At which strain along the line at right angles to a shortest lattice vector under uniaxial stress does the mean nearest-neighbour distance of PbO (single layer) reach 2.341 Å, within 0.002 Å? Calculations with PBE in Quantum ESPRESSO are used to answer this question. Within this study, a crystal can be computed at 0, +1.5, +3 and +6 % only.

Starting at 0 % gives a value of 2.349 Å. Since the first run already used an extreme setting and its result came out too high, there was no choice about the direction of the next step. That step was +3 %, with a result of 2.331 Å. A straight line through the previous two results meets the target at approximately +1.3 %. Running at the nearest available setting, +1.5 %, gives 2.340 Å. That is close enough to the target of 2.341 Å, so the search stops after three runs.